Choosing one of the crystals that contain selenium by its density

The question here was which of the 11 crystals that contain selenium reaches a density of 3.058 g/cm³ to within 0.200 g/cm³. I used PET-OMat-S in UPET and calculated the candidates one after the other. The candidates and their known mean atomic mass are given in the following table.

\begin{tabular}{lr}
\hline
candidate & mean atomic mass (u) \\
\hline
HgPb2Te2Se (I4mm) & 158.19 \\
Mg4Se3S (R3m) & 45.77 \\
Zn3Cd2SeS4 (R3m) & 62.82 \\
Zn5Se2S3 (Cm) & 58.10 \\
BaLi2SnSe4 (P-42\_1m) & 73.23 \\
Cd2TeSe (P4/nmm) & 107.85 \\
Na4Mg2SeS3 (Fmm2) & 31.57 \\
ZnCdSn2PbSe5 (Cm) & 101.73 \\
Ga2HgSe4 (I-4) & 93.70 \\
Li2GeSe3 (Imm2) & 53.90 \\
NaCrSe2 (C2/m) & 58.23 \\
\hline
\end{tabular}

Since earlier results for crystals that contain selenium show that a higher mean atomic mass mostly means a higher density, I used the mean atomic mass to decide where to look next. My first calculation was for Li2GeSe3, with a result of 3.690 g/cm³. Since the result was above the target, I moved to a lower mean atomic mass and tried Mg4Se3S (45.77 u), which gave 2.927 g/cm³. This crystal is the one I was looking for, so the search ended there.